Question: which of the 13 crystals that contain aluminium has a Young's modulus of 75 GPa, within 10 GPa? I calculate the Young's modulus with PBE in the unnamed plane-wave code, one candidate at a time.

Earlier calculations give the following formation energy for the candidates:

| candidate | structure | formation energy (eV/atom) |
|---|---|---|
| Al3GaCo4 | Im-3m | -0.51 |
| LuYAl2O6 | P-3m1 | -3.21 |
| Al9Ru2 | P2_1/c | -0.37 |
| Sc4AlGaN6 | C2 | -1.39 |
| Al4SbAs2P | Pmm2 | -0.42 |
| Hf2AlCuO6 | R3 | -2.68 |
| AlIn2Sb2P | P3m1 | -0.14 |
| Sc3Al2N5 | Immm | -1.54 |
| Al2Ga2Sb3As | Fmm2 | -0.22 |
| Al2SbAs | P3m1 | -0.29 |
| Al2O3 | R-3 | -2.92 |
| ScAl2GaIn2N6 | Cm | -0.70 |
| Al2Ga2SbAs3 | Pm | -0.33 |

I go by a trend from earlier results for crystals that contain aluminium: the ones with a higher formation energy mostly have a lower Young's modulus.

1. Run 1 is Al9Ru2, giving 124 GPa.
2. Too high. I switch to a higher formation energy, choosing AlIn2Sb2P at -0.14 eV/atom: 62 GPa.
3. Taking the last two results as a straight line, the target lies at a formation energy near -0.19 eV/atom, so I calculate Al2Ga2Sb3As (-0.22 eV/atom) next: 78 GPa.

That is within tolerance: Al2Ga2Sb3As gives 78 GPa. Total: three runs.